Question: at what biaxial strain in the (0001) plane is the mean nearest-neighbour distance of SiC (wurtzite) equal to 1.905 Å, within 0.002 Å? Method: PET-OMat-S calculations with UPET. Keep in mind that runs can be done at -0.8, 0, +0.8 and +1.6 % and nowhere in between.

At 0 %, the first result is 1.893 Å. Because stretching a crystal usually moves its atoms apart, a value that is too low points to +1.6 %. That run gives 1.911 Å. Draw a straight line through the last two results: it hits the target near +1.07 %. The nearest setting we can use is +0.8 %, and it gives 1.905 Å. The result is within the tolerance, so no more runs are needed. The search took three runs.